At which shear strain between [001] and [110] does the maximum zone-centre phonon frequency without LO shift of GeO2 (rutile) come to 984 cm⁻¹, within 1 cm⁻¹? We answer this with rigid-ion Morse calculations in LAMMPS. Calculations can be run at 0, +2.25, +4.5 and +6.75 % and at no other settings.

The first result, at 0 %, is 974 cm⁻¹. Result of the first run: too low, at the end of the range of settings. The search therefore continues on the one remaining side, with +4.5 %, which gives 978 cm⁻¹.

The step helped but fell short, so we go further, to +6.75 %, which gives 983 cm⁻¹. That lies within tolerance of the target of 984 cm⁻¹. The search ends after three runs.